Finding a target maximum zone-centre phonon frequency without LO shift among crystals that contain chromium

Question: which of 14 crystals that contain chromium has a maximum zone-centre phonon frequency without LO shift of 382.43 cm⁻¹, within 20.00 cm⁻¹? Method: PET-OMat-S in UPET 0.3.1, one candidate per run. Earlier calculations give the mean nearest-neighbour distance of each candidate. They are listed below.

| candidate | mean nearest-neighbour distance (Å) |
|---|---|
| NbCr2MoN2 (P4mm) | 2.052 |
| CrAgSe2 (R3m) | 2.554 |
| CrAl8W (C2/m) | 2.656 |
| TiCrPb2O6 (P4/mmm) | 2.124 |
| Cr4N3 (I4/mmm) | 1.998 |
| ZrCrCN (P4/mmm) | 2.172 |
| Cs2CrAgCl6 (P-3m1) | 2.677 |
| Nb4CrCN4 (R3m) | 2.166 |
| TiVCrN3 (P-3m1) | 2.064 |
| Ti6NbCrC4 (P-6m2) | 2.239 |
| Cr2WMoN2 (P4mm) | 2.047 |
| TiCrRu2N2 (P4mm) | 1.997 |
| Nb8Cr (I4/mmm) | 2.786 |
| CrCuS2 (R3m) | 2.291 |

For crystals that contain chromium, the maximum zone-centre phonon frequency without LO shift mostly falls as the mean nearest-neighbour distance rises. Earlier results show this. The choice of the next candidate follows it.

Starting with Nb4CrCN4 gives 665.39 cm⁻¹. The result is above the target. The next candidate should have a larger mean nearest-neighbour distance. CrAl8W, at 2.656 Å, gives 371.99 cm⁻¹. That is close enough to 382.43 cm⁻¹. This crystal is the one looked for.